ReW2MoTe8 (Pm): solving for the pressure that yields a given density

Goal of this workflow: a density of 10.1 g/cm³ (within 0.1 g/cm³) for ReW2MoTe8 (Pm), reached by adjusting the pressure. Each run is a PBE+D3(BJ) calculation in VASP. You can choose from 0, 2, 4 and 6 GPa. Other settings cannot be run.

To begin, we calculate at 0 GPa. The result is 9.4 g/cm³.
The current result is too low. It is known that pressure raises the density, so the search continues with 2 GPa. This gives 9.8 g/cm³.
A straight line through the last two runs reaches the target at about 3.5 GPa. The nearest available setting is 4 GPa, which gives 10.1 g/cm³.
This is within the tolerance of the target, so the search stops here.